Aim: find the biaxial strain in the (11-20) plane at which SiC (P6_3mc) has a volume per atom of 10.28 Å³, within 0.03 Å³. Calculations with PET-OMat-S in UPET 0.3.1. Only the following settings are open for runs: -1.2, 0, +1.2 and +2.4 %.

The first calculation, at 0 %, yields 10.49 Å³.

The value is too high. Stretching a crystal usually gives it more volume, so the search moves to −1.2 %, which gives 10.28 Å³.

The target was 10.28 Å³, and this result is within tolerance. Done.